We search 8 crystals that contain silicon for one with a minimum direct gap of 1.702 eV, within 0.200 eV. Each candidate is calculated separately with AM05 in VASP 6.6.1. Earlier calculations provide the following values of mean nearest-neighbour distance for the candidates.

```
candidate  structure  mean nearest-neighbour distance (Å)
SiGe4           R-3m                                2.431
SiGe3          P-4m2                                2.429
ZrSiO4      I4_1/amd                                1.716
SiGeO4          P2_1                                1.672
Si3N4           P31c                                1.732
SiC              R3m                                1.884
CaSiAs2        I-42d                                2.492
In2SiGeO7         Cm                                1.763
```

Among crystals that contain silicon, mean nearest-neighbour distance and minimum direct gap mostly move in opposite directions: a larger mean nearest-neighbour distance tends to mean a smaller minimum direct gap. This guides our choice.

The first candidate is Si3N4. Its minimum direct gap comes out as 4.657 eV. Too high. Next is SiGe3, whose mean nearest-neighbour distance is larger, at 2.429 Å. The result is 0.603 eV. That falls short. A smaller mean nearest-neighbour distance should help, so we take SiC with 1.884 Å. It yields 3.082 eV. The search ends without a match. The results so far and the search rule point to a mean nearest-neighbour distance between 1.884 Å and 2.429 Å. No untried candidate lies in that range. The closest result was for SiGe3, at 0.603 eV.